## Screening sulfur vacancies in crystals that contain sulfur for a specified defect formation energy

Which of 14 sulfur vacancies in crystals that contain sulfur has a defect formation energy of 4.982 eV, within 0.080 eV? To find out, the defect formation energy was calculated for one candidate after another with r2SCAN+D3(BJ) in the unnamed code.

The table below lists the maximum shift of a host atom of each candidate, taken from earlier calculations.

<table>
<tr><th>candidate</th><th>crystal structure</th><th>defect</th><th>max. shift of a host atom (Å)</th></tr>
<tr><td>TiTaMo2S8</td><td>Pmm2</td><td>S vacancy (next to 2 Mo and 1 Ti), cell of 23 atoms</td><td>0.487</td></tr>
<tr><td>Ta2W2TeS7</td><td>P3m1</td><td>S vacancy (site 5 of 7), cell of 35 atoms</td><td>0.548</td></tr>
<tr><td>Mo4TeSe4S3</td><td>Pm</td><td>S vacancy (site 3 of 3), cell of 23 atoms</td><td>0.081</td></tr>
<tr><td>Hf2TeSe2S</td><td>P3m1</td><td>S vacancy, cell of 23 atoms</td><td>0.031</td></tr>
<tr><td>NbReMoS6</td><td>–</td><td>S vacancy (next to 2 Mo and 1 Nb), sheet, cell of 26 atoms</td><td>0.075</td></tr>
<tr><td>MoSeS</td><td>Pnma</td><td>S vacancy, cell of 23 atoms</td><td>0.053</td></tr>
<tr><td>WMo3S8</td><td>Pmm2</td><td>S vacancy (site 4 of 4), cell of 23 atoms</td><td>0.037</td></tr>
<tr><td>TiSnS4</td><td>P-3m1</td><td>S vacancy (next to 3 Sn), cell of 23 atoms</td><td>1.165</td></tr>
<tr><td>Mo4Se5S3</td><td>Cm</td><td>S vacancy (site 3 of 3), cell of 23 atoms</td><td>0.075</td></tr>
<tr><td>W2Mo2Se3S5</td><td>P3m1</td><td>S vacancy (site 4 of 5), cell of 35 atoms</td><td>0.048</td></tr>
<tr><td>W3MoTe4S4</td><td>Pm</td><td>S vacancy (site 4 of 4), cell of 23 atoms</td><td>0.088</td></tr>
<tr><td>NbWSeS3</td><td>Cm</td><td>S vacancy (site 6 of 6), cell of 23 atoms</td><td>0.194</td></tr>
<tr><td>Al4TeSeS2</td><td>P3m1</td><td>S vacancy (site 2 of 2), cell of 71 atoms</td><td>0.173</td></tr>
<tr><td>Al3Ga5Se4S4</td><td>P3m1</td><td>S vacancy (site 2 of 4), cell of 47 atoms</td><td>0.255</td></tr>
</table>

Earlier results for sulfur vacancies in crystals that contain sulfur show that those with a larger maximum shift of a host atom mostly have a lower defect formation energy, and this was used to guide the choice of candidates.

First, the S vacancy in NbWSeS3 was calculated, and the result is 3.396 eV. Since the result is too low, I moved to the S vacancy in Hf2TeSe2S, whose maximum shift of a host atom is smaller at 0.031 Å, and this gives 4.982 eV. This is close enough to 4.982 eV to meet the tolerance, so this crystal is the one that was wanted.